# Finding a target volume per atom among crystals that contain copper

Among 11 crystals that contain copper, which one has a volume per atom of 10.3 Å³ (within 2.0 Å³)? We compute candidates singly with PBE in VASP. We start from the known mean atomic mass of all candidates:

```
candidate   structure  mean atomic mass (u)
K4CuPb          P-43m                  71.2
Al7Cu           P-43m                  31.6
Al2Cu        P6_3/mmc                  39.2
CuGe           P4/mmm                  68.1
CuH2        CdI2 type                  21.9
CuO2         fluorite                  31.8
Cu2Ge          P6/mmm                  66.6
Cu2Sb3         P6/mmm                  98.5
Al4Cu           F-43m                  34.3
Cs3Cu          I4/mmm                 115.6
CuMo3      Cu3Au type                  87.8
```

For crystals that contain copper, earlier results link a higher mean atomic mass mostly to a larger volume per atom. We pick candidates with this in mind.

A first calculation for K4CuPb yields 71.5 Å³.

Since the value is too high, we choose CuH2, with a lower mean atomic mass of 21.9 u, and obtain 9.1 Å³.

The result satisfies the target 10.3 Å³, so the search ends here. It takes two runs.